For Zn2Hg2Te2SeS (P3m1), we search for the strain along [0001] under uniaxial stress that brings the uniaxial stress to -0.975 GPa within 0.200 GPa. Each run is a Stillinger-Weber calculation in LAMMPS. Only the settings -3, -1.5, +1.5 and +3 % can be computed, and the search is restricted to these values.

We start at +1.5 % and obtain 1.062 GPa. The result so far is too high, and more stretching needs more tensile stress. On that basis the search continues with -1.5 %, which returns -1.045 GPa. This is within the tolerance, so the search ends here.